Calculations with r2SCAN+rVV10 in the unnamed plane-wave code are used to find the strain along [11-20] under uniaxial stress at which Ta2Al3Co (R-3m) has a density of 9.567 g/cm³, to within 0.004 g/cm³. Calculations are available for -0.5, 0, +0.5 and +1 % only.

A first run at 0 % gives 9.618 g/cm³. So far the value is too high. +0.5 % is tried next, since stretching a crystal usually lowers its density. It gives 9.592 g/cm³.

A straight line through the last two runs reaches the target at about +0.98 %. The nearest available setting, +1 %, gives 9.565 g/cm³. This is within the tolerance, and the search is ended.

The complete sequence of runs is given in the table below.

| strain (%) | density (g/cm³) |
|---|---|
| 0 | 9.618 |
| 0.5 | 9.592 |
| 1 | 9.565 |